The task is to find out at which strain along [11-20] under uniaxial stress the band gap of Sr3P2O8 (R-3m) equals 6.49 eV, within 0.01 eV, using calculations with LAK in VASP. The available settings are -1, 0, +1 and +2 %, and runs can only be done at these values.

Our first run is at +1 %. It gives 6.45 eV. That is too low, and one run alone does not tell us which way to go, so we make a second run at -1 %. It gives 6.52 eV.

With a straight line through the two latest results, we expect the target near -0.1 %. The nearest setting we have is 0 %, and there we get 6.49 eV. We have hit the target of 6.49 eV closely enough, so no more runs are needed. In total the search took three runs.